Which of 11 sheets that contain selenium has an electron affinity of 4.54 eV within 0.04 eV? To answer this, the electron affinity was calculated candidate by candidate using PBE+D3(BJ) in GPAW 26.7.0.

Earlier calculations give the following values of the band gap for the candidates.

| candidate | form | band gap (eV) |
|---|---|---|
| ZrSn3Se8 | 2 layers | 0.283 |
| Bi4Te4SeS | 2 layers | 0.525 |
| ZrHfSe4 | 3 layers | 0.264 |
| Sb2Se3 | turned 180°, Se over Se | 0.394 |
| HfPtSe4 | 2 layers | 0.402 |
| BiSb3Te2Se4 | 2 layers | 0.488 |
| GeSeS | single layer | 0.000 |
| Zr2Se3S | 2 layers | 0.347 |
| ZnPbSe2 | 2 layers | 0.944 |
| Bi2Sb4Te3Se6 | 2 layers | 0.490 |
| Re3Se4Cl | single layer | 1.147 |

For sheets that contain selenium, earlier results indicate that the electron affinity tends to be smaller when the band gap is larger. This was used to select the next candidate.

The search starts with BiSb3Te2Se4, which gives 4.71 eV. To lower the result, a candidate with a larger band gap was selected: Bi4Te4SeS, with 0.525 eV. It gives 4.56 eV. For Bi4Te4SeS, the calculated value of 4.56 eV meets the target, and the search ends after two runs.